The aim is to find the biaxial strain in the (0001) plane that brings the minimum direct gap of PbSb2O6 (P-31m) to 3.61 eV, within 0.02 eV. We answer this with HSE06@PBE in GPAW. We relax all crystal structures with PBEsol before these calculations. The available settings are limited to -1, 0, +1 and +2 %.

A first run at 0 % gives a value of 3.48 eV. This is too low, and a single run does not show which way to go, so we add a run at −1 %. It gives 3.61 eV. This lies within the tolerance of the target, and the search ends here.